Our aim was to tune the strain along [010] under uniaxial stress until the band gap of TaNbO5 (P2_1/m) came within 0.010 eV of 2.267 eV. All runs were done in GPAW with PBEsol. Our choice was restricted to the settings we could actually run, which were -3.6, -2.4, -1.2 and 0 %.

The first run, at 0 %, gives 2.074 eV. The value from the first run, at the extreme setting, was too low. With only one direction left to go, we moved on to -1.2 %. This run gave 2.135 eV. The linear estimate from the last two runs is about -3.8 %. We used -3.6 %, the nearest available setting, which gives 2.265 eV. This meets the target of 2.267 eV within the tolerance, which ends the search.